The biaxial strain in the (001) plane is varied until the calculated band gap of KNbO3 (cubic perovskite) comes within 0.006 eV of 1.481 eV. All runs use PBEsol in FLEUR. Results may be obtained at 0, +0.75, +1.5 and +2.25 %, but not at intermediate or other settings.

At 0 %, the first run yields 1.520 eV. At the limit of the range the value obtained was higher than required. The search therefore moves inward to +0.75 %, for which the calculation gives 1.483 eV. This result lies within the tolerance, and the search ended.